### Finding the strain along [100] under uniaxial stress that gives HfTiPb2O6 (I4/m) a chosen density

Calculations in VASP with PBE are used here. They should find the strain along [100] under uniaxial stress at which HfTiPb2O6 (I4/m) reaches a density of 9.311 g/cm³, within 0.010 g/cm³. Each run must use one of the listed settings. These are -3, -1.5, 0, +1.5 and +3 %.

We start at +3 %. The result is 9.075 g/cm³.

We know that stretching a crystal usually lowers its density. The current value is too low. This points to 0 % as the next setting. The result is 9.199 g/cm³.

A straight line through the last two runs reaches the target near -2.7 %. The closest available setting is -3 %. It gives 9.315 g/cm³.

It meets the tolerance. In total the search took three runs.